### Si7Sn3 (R3m): matching a target volume per atom by varying the strain along [11-20] under uniaxial stress

We searched for the strain along [11-20] under uniaxial stress that gave Si7Sn3 (R3m) a volume per atom of 24.33 Å³, within 0.02 Å³. The calculations used PBEsol in the unnamed plane-wave code. The available settings were 0, +1, +2 and +3 %. No others could be used.

The first run was at 0 %. It gave 24.00 Å³. So far the result was too low. It is known that stretching a crystal usually gives it more volume. That pointed to +1 % as the next setting. The run gave 24.11 Å³. We drew a straight line through the last two results. It hit the target near +3.0 %. We ran the closest setting, +3 %, and got 24.32 Å³. That met the tolerance. The search was over after three runs.

All runs described above are collected here, in the order in which they were done.

```
strain (%),volume per atom (Å³)
0,24.00
1,24.11
3,24.32
```